Using PBE in GPAW 26.7.0, we go through 16 crystals that contain beryllium one by one, looking for a band gap of 2.11 eV within 0.20 eV. We took structures that had already been relaxed with PBEsol. Below is the mean atomic mass for all candidates, known before the search starts.

\begin{tabular}{lrr}
\hline
candidate & structure & mean atomic mass (u) \\
\hline
BePbAsP & R3m & 80.53 \\
RbBe2BO3F2 & R32 & 22.26 \\
BeWO4 & F-43m & 42.81 \\
ZnBeO2 & I-42d & 26.60 \\
ZnBe2Cd3S6 & P1 & 51.08 \\
BePbP2 & R3m & 69.54 \\
TiBeCo2 & Heusler & 43.69 \\
ZnBe3O4 & Pm & 19.55 \\
ZnBe3SeO3 & Pm & 27.42 \\
Zn4Be2TeSe3S2 & Cm & 59.01 \\
MnBe3Au3Hg & R3 & 109.18 \\
BeSnO2 & I-42d & 39.93 \\
Be4TeO7 & F-43m & 22.97 \\
BeGeAs2 & P3m1 & 57.87 \\
BeCd2Te3 & Imm2 & 102.77 \\
BeSe & wurtzite & 43.99 \\
\hline
\end{tabular}

Past results for crystals that contain beryllium point the way: a higher mean atomic mass has mostly come with a smaller band gap, and the choice follows from that.

To start, we calculate BeSe and get 4.21 eV.

The result is too high, so the next mean atomic mass should be higher. BePbP2 has 69.54 u. It gives 0.00 eV.

From a straight line through the last two results, the target lies at a mean atomic mass of about 56.73 u. The best match left is BeGeAs2, with 57.87 u, and it gives 0.00 eV.

Below the target. ZnBe2Cd3S6 has a lower mean atomic mass, 51.08 u, and gives 2.04 eV.

This crystal meets the requirement, which finishes the search after four runs.